## A search among crystals of space group R-3m for a given band gap

The aim is to find, among 12 crystals of space group R-3m, one whose band gap is 1.438 eV within 0.200 eV. Candidates are done one at a time, with RPBE in Quantum ESPRESSO. All calculations start from structures relaxed with PBE.

The mean atomic mass of each candidate is listed below. These values are already known.

| candidate | mean atomic mass (u) |
|---|---|
| GeBi2Te4 | 143 |
| ScAlN2 | 25 |
| SnPbTe2 | 145 |
| HfSiO4 | 45 |
| ScGaN2 | 36 |
| BaMgC2O6 | 28 |
| MnCdSe2 | 81 |
| GeSb2Te4 | 118 |
| MnCdTe2 | 106 |
| Pb8TeSeS6 | 129 |
| K4ZnP2 | 41 |
| Hf2Ti3N5 | 57 |

For crystals of space group R-3m, earlier results link mean atomic mass and band gap. A higher mean atomic mass usually comes with a smaller band gap. The next candidate is chosen on this basis.

The search starts with K4ZnP2. The result is 1.143 eV. This is below the target. A candidate with a lower mean atomic mass is needed, and BaMgC2O6 (28 u) is chosen. It gives 4.191 eV. A straight line through the last two results puts the target at a mean atomic mass of about 40 u. Of the candidates left, ScGaN2 is closest, at 36 u. It gives 1.529 eV. This crystal meets the target of 1.438 eV. The search stops here.